# Selection among crystals of the NiAs type of a crystal with a prescribed minimum optical phonon frequency

Among 11 crystals of the NiAs type, a crystal is sought whose minimum optical phonon frequency is 98 cm⁻¹, to within 3 cm⁻¹. For this purpose the minimum optical phonon frequency is calculated candidate by candidate with PET-OMAD-S using UPET. The table below lists the mean nearest-neighbour distance of the candidates, as obtained in earlier calculations.

```
candidate	mean nearest-neighbour distance (Å)
NiS	2.34
GaAs	2.67
NiSb	2.57
PtPb	2.79
SiGe	2.60
AlAg	2.77
ZnPt	2.54
NiBi	2.64
PdSn	2.72
RhSn	2.66
NiAs	2.42
```

In earlier results for crystals of the NiAs type, the minimum optical phonon frequency mostly falls as the mean nearest-neighbour distance rises, a larger mean nearest-neighbour distance going with a lower minimum optical phonon frequency. This trend guides the selection.

The search begins with AlAg, and its minimum optical phonon frequency is found to be 48 cm⁻¹. Since the value falls short of the target, a candidate with a smaller mean nearest-neighbour distance is chosen, namely ZnPt (2.54 Å). The calculation yields 112 cm⁻¹. From a straight line through the two most recent results, a mean nearest-neighbour distance of about 2.59 Å is expected to meet the target. The next candidate is SiGe, whose mean nearest-neighbour distance of 2.60 Å comes closest, and the result is 103 cm⁻¹. A straight line through the last two results places the target at a mean nearest-neighbour distance of about 2.63 Å. Of the candidates left, NiBi comes nearest, with 2.64 Å, and it gives 95 cm⁻¹. The result lies within the tolerance of the target, so this is the crystal that was looked for, and the search is concluded after four runs.